For HfTiO4 (Pmn2_1), the pressure is sought at which the band gap comes to 2.541 eV, within 0.020 eV. Each run is a calculation with r2SCAN in VASP. The geometries were not optimised in this step, having previously been relaxed with PBE. The set of settings at which calculations were possible is limited to 0, 5, 10 and 20 GPa.

The starting point is 0 GPa, for which the calculation returns 2.482 eV. A value that is too low at an extreme setting leaves only one direction open. Accordingly, 10 GPa was examined next, and it gave 2.615 eV.

A straight line through the preceding two runs meets the target at approximately 4.4 GPa. Since 5 GPa is the nearest setting available, the calculation is made there, giving 2.548 eV. The target is thus reached within the tolerance, and the search ends here.